## Band gap among crystals that contain selenium

The aim is to identify, among 12 crystals that contain selenium, a crystal with a band gap within 0.050 eV of 2.573 eV. The band gap is obtained with PBE0@PBE in GPAW for a single candidate at a time. The crystal structures had previously been relaxed with r2SCAN+D3(BJ), and these calculations were made on the relaxed structures.

The mean atomic mass is already known for each candidate and is listed below:

```
candidate,mean atomic mass (u)
Ga3In3TeSe5 (Cm),90
Al4Ga2In2Te3Se5 (Pm),78
In3Se2S (Cm),89
Ga4TeSe2S (Cm),75
Ga4Se3S (Cm),68
BiSbTe2Se (Cm),133
Bi2Sb4Te3Se6 (C2/m),117
W4Te3Se5 (Cm),126
As2SeS2 (I4_1md),59
GaInSe2 (P3m1),86
BiSb3Te3Se3 (Cm),119
W4SeS7 (Cm),87
```

Among crystals that contain selenium, a higher mean atomic mass has generally gone together with a smaller band gap in earlier results, and the search makes use of this.

The search begins with BiSb3Te3Se3. Its band gap is calculated to be 0.783 eV.

Being too low, this result points to a crystal with a lower mean atomic mass. The choice falls on As2SeS2 (59 u), which yields 3.096 eV.

A straight line through the preceding two results points to a mean atomic mass of about 73 u. The candidate nearest this value is Ga4TeSe2S (75 u), for which 2.166 eV is obtained.

A straight line through the last two results places the target at a mean atomic mass of about 68 u. Of the remaining candidates, Ga4Se3S comes nearest (68 u), and it gives 2.551 eV.

The search thus ends with this crystal, whose value matches the target of 2.573 eV within the tolerance.